The aim here is to find the biaxial strain in the (001) plane at which Y2CuAuSb4 (P-4m2) has a volume per atom of 22.656 Å³, within 0.030 Å³. The volume per atom was calculated with PBEsol in VASP 6.6.1. Only the settings 0, +1, +2 and +3 % are accessible in these calculations.

At +1 %, the first calculation yields 22.820 Å³. Our value is too high. We know that stretching a crystal usually gives it more volume, so the next setting to try is 0 %, and it yields 22.668 Å³. This is within the tolerance, so the search is complete.